Here the target is an effective hole mass of 1.805 mₑ for Cs2ZnCdO3 (Pc), within 0.007 mₑ, and the quantity we vary is the biaxial strain in the (100) plane. Calculations are done with PBEsol in SIESTA 5.4.2. Keep in mind that calculations are available only at 0, +1, +2 and +3 %, so the answer has to be one of these settings.

We start at +1 % and obtain 1.737 mₑ. This is too low, and one run does not tell us which way to go. A second run at 0 % gives 1.661 mₑ.

Drawing a straight line through the last two results, we expect the target at about +1.9 %. The nearest setting we can use is +2 %, and it gives 1.779 mₑ. Not far enough yet. A run further along, at +3 %, yields 1.808 mₑ. That is within the tolerance, which ends the search after four runs.